**Finding the biaxial strain in the (001) plane that gives TiO2 (I4_1/amd) a chosen volume per atom**

At which biaxial strain in the (001) plane does the volume per atom of TiO2 (I4_1/amd) reach 11.19 Å³, within 0.01 Å³? Calculations with PBEsol+D3(BJ) in the unnamed code answer this. For this question the available settings are -2, -1, 0, +1 and +2 %. No other values can be computed.

The first run, at 0 %, gives 11.14 Å³. Here the value is too low, and stretching a crystal usually gives it more volume. This points to +2 % as the next setting, which yields 11.26 Å³.

A straight line through the last two runs reaches the target at about +0.8 %. The nearest available setting is +1 %, which gives 11.19 Å³. Since this falls within the tolerance, the search is complete after three runs.